**Finding the pressure that gives PbClF (P4/nmm) a chosen mean nearest-neighbour distance**

The goal is a mean nearest-neighbour distance of 2.68 Å for PbClF (P4/nmm), with a tolerance of 0.01 Å. We vary the pressure and calculate each case with PET-OMAD-S in UPET. Only a fixed set of settings can be run: 0, 2, 4 and 6 GPa.

A first calculation at 4 GPa gives 2.66 Å. Here the result is too low. Since pressure usually brings the atoms closer together, we can tell where to look rather than guess. The next run uses 0 GPa, and it yields 2.70 Å. From the last two points, a straight line predicts the target at roughly 2.0 GPa. At 2 GPa, the nearest available setting, we get 2.68 Å. This meets the target of 2.68 Å within the tolerance. The search took three runs.